**Density of PdPtSi2 (Pmn2_1) as a function of biaxial strain in the (100) plane**

For PdPtSi2 (Pmn2_1), the biaxial strain in the (100) plane is varied until the density lies within 0.010 g/cm³ of 9.853 g/cm³. The density at each setting is calculated with MACE-MPA-0 in MACE 0.3.16. Runs are available only at 0, +0.8, +1.6 and +2.4 %.

A first calculation at +1.6 % yields 9.831 g/cm³. The last result is too low. Given that stretching a crystal usually lowers its density, the search continues with +0.8 %. The result there is 9.881 g/cm³. Neither +0.8 % nor +1.6 % gives a result within the tolerance, although the target of 9.853 g/cm³ falls between them. These are neighbouring settings, so no other choice remains. The closest result is 9.831 g/cm³, for +1.6 %, and a straight line between the two points reaches the target at about +1.25 %.